## A search among point defects in crystals that contain silicon for a specified maximum gap near the Fermi level

Among 13 point defects in crystals that contain silicon, a crystal with a maximum gap near the Fermi level of 1.31 eV, within 0.07 eV, is sought. The candidates are calculated individually with r2SCAN in VASP 6.6.1. For each candidate, the change in volume per atom has already been calculated. These values are as follows.

\begin{tabular}{lrrr}
\hline
candidate & crystal structure & defect & change in volume (\%) \\
\hline
ZnAg2SiO4 & Pc & Ge-doped, cell of 32 atoms & 1.438 \\
SiGe & P3m1 & As-doped, cell of 24 atoms & -0.059 \\
Ru4Si3Ge & R3 & Ga-doped, cell of 32 atoms & -0.085 \\
KAlSiO4 & P6\_3 & 4.17\% N & 0.753 \\
TiSiC2 & P6\_3mc & Zr-doped, cell of 32 atoms & 1.650 \\
ZrSiC2 & P3m1 & Ga-doped, cell of 32 atoms & 1.448 \\
SiGe5N8 & Pm & 6.25\% O & 1.660 \\
Ti2Si3C5 & P3m1 & Sc-doped, cell of 30 atoms & 1.395 \\
Si5Ge2 & R-3m & 8.33\% Ga & 0.017 \\
Si4Ge5Sn & Cm & Ga-doped, cell of 30 atoms & 0.407 \\
Si3Ge2 & R-3m & P-doped, cell of 30 atoms & -0.774 \\
HfSi4C5 & I-4 & N-doped, cell of 40 atoms & -0.578 \\
SiGe2SnO8 & C2/m & 12.5\% Cl & 19.916 \\
\hline
\end{tabular}

The selection is guided by a trend seen in earlier results for point defects in crystals that contain silicon: those with a larger change in volume per atom tend to have a larger maximum gap near the Fermi level. For the first candidate, Ga-doped ZrSiC2, the maximum gap near the Fermi level comes out as 1.18 eV. The value lies below the target. Moving to a larger change in volume per atom, the next choice is SiGe5N8 with 6.25% O (change in volume per atom: 1.660 %), with the result 2.28 eV. The last value being too high, Zr-doped TiSiC2 follows, with a smaller change in volume per atom of 1.650 %. It returns 1.32 eV. Since the value is sufficiently close to the target of 1.31 eV, this is the crystal that was being looked for. The search required three runs.